What we set out to find was the pressure that brought the lattice parameter c of KAuSeO6 (P312) to 5.25 Å within 0.04 Å, using PBEsol+D3 calculations in GPAW. Only the settings 0, 4, 8 and 12 GPa are admissible for the calculations.

The first run, at 0 GPa, gave 5.88 Å. Since pressure usually shortens the lattice parameters, and our value was too high, we went to 8 GPa next. It came out at 5.34 Å. Since the last step had not gone far enough, we went on past it to 12 GPa. That gave 5.14 Å. So the search ended without a setting that hit 5.25 Å. The results for 8 GPa and 12 GPa sat on either side of it, and no setting lay between those two. Neither was within the tolerance. The nearer was 8 GPa, giving 5.34 Å. By linear interpolation the target would have been reached at about 9.8 GPa.